Biaxial strain in the (0001) plane required for a given volume per atom of VAlC2 (P3m1)

At which biaxial strain in the (0001) plane does the volume per atom of VAlC2 (P3m1) equal 11.42 Å³, within 0.01 Å³? PET-OMat-S calculations in UPET are used to answer this. Runs are available at -1, 0, +1 and +2 % and at no intermediate or further settings.

The first run, at 0 %, gives 11.35 Å³. It is known that stretching a crystal usually gives it more volume. With the current value too low, this points to +2 % as the next setting. The run gave 11.49 Å³. A straight line through the last two runs reaches the target at about +1.0 %. The nearest available setting is +1 %, which gives 11.42 Å³. This meets the target within the tolerance. The search stops here, with three runs made in total.